The thickness of a film with (11-20) faces at which the mean nearest-neighbour distance of MgBeSe2 (P3m1) reaches 2.2683 Å, within 0.0010 Å, is sought by calculations with r2SCAN in VASP. Runs are possible only at the following settings: 5.8, 7.8, 9.7 and 11.6 Å.

A value of 2.2740 Å results from the initial run at 7.8 Å.

This is too high, and one run does not show which way to go, so a second run is made at 11.6 Å. It gives 2.2906 Å.

The last step went the wrong way, so 5.8 Å, on the other side, is run next. It gives 2.2677 Å.

With this, 2.2683 Å is reached within the tolerance, and no further setting is tried.